**Identifying a crystal with a chosen band gap among crystals of space group Imm2**

Among 14 crystals of space group Imm2, the aim is a band gap of 1.25 eV (tolerance 0.10 eV). Candidates are calculated one by one using HSE06 in VASP. Prior relaxation of the structures used PBEsol.

The table lists each candidate with its known mean atomic mass.

```
candidate,mean atomic mass (u)
Ta2Sn2Pb4O13,77.91
CsK3Ag4O4,62.14
Al2InP3,43.62
Al3GaSbAs3,62.15
Al4BSb5,72.75
In2BSbAs2,85.34
NaNO2,17.25
In2Te3,122.49
Al3In2As3P2,59.73
B3P2N,18.06
AlIn2As3,80.23
SrSc2TiO6,32.14
Zn2BeS3,39.33
Al2Ga3As2P3,50.59
```

Guided by earlier results for crystals of space group Imm2, in which the band gap is mostly smaller where the mean atomic mass is higher, the search proceeds accordingly. The search begins with SrSc2TiO6. Its calculated band gap is 4.46 eV. Since the value lies above the target, we choose In2BSbAs2, a crystal with a higher mean atomic mass (85.34 u). It returns 0.87 eV. A linear estimate from the last two results places the target near a mean atomic mass of 79.71 u. The closest remaining candidate, AlIn2As3 at 80.23 u, yields 1.21 eV. The search ends with AlIn2As3, whose result of 1.21 eV matches 1.25 eV after three runs.